Screening films that contain phosphorus for a target work function

Here we search among crystals. There are 10 films that contain phosphorus to choose from. We want a work function of 4.82 eV (within 0.07 eV). Each calculation uses the unnamed code with PBEsol and covers one candidate.

We already know the mean nearest-neighbour distance of every candidate from earlier calculations. Here they are.

| candidate | crystal structure | film | mean nearest-neighbour distance (Å) |
|---|---|---|---|
| ThNi2P2(100) | P4/nmm | 6.1 Å | 2.37 |
| MgCu4P2(001) | – | 9 Å, Mg at the surface | 2.31 |
| Ge2As3P5(11-20) | – | 9 Å, Ge at the surface | 2.39 |
| Pd2PtP(010) | – | 7 Å, Pt at the surface | 2.24 |
| YP(001) | rock salt | 8.4 Å | 2.76 |
| Zr4P4C(100) | I4/mmm | 9.2 Å | 2.39 |
| MgNi2P(100) | Pnma | 6.4 Å | 2.29 |
| La5As4P(010) | Immm | 9.1 Å | 2.99 |
| Nb10Bi6As9P5(010) | – | 8 Å, Bi at the surface | 2.56 |
| Cu2PS4(100) | I-42m | 13.3 Å | 2.10 |

For films that contain phosphorus, past results show a trend. When the mean nearest-neighbour distance is larger, the work function is mostly smaller. We let this guide the search.

1. We begin with Pd2PtP(010). Its calculated work function is 5.35 eV.
2. Above the target, so the next candidate should have a larger mean nearest-neighbour distance. Ge2As3P5(11-20), at 2.39 Å, gives 4.81 eV.

That is our crystal. In total we made two runs.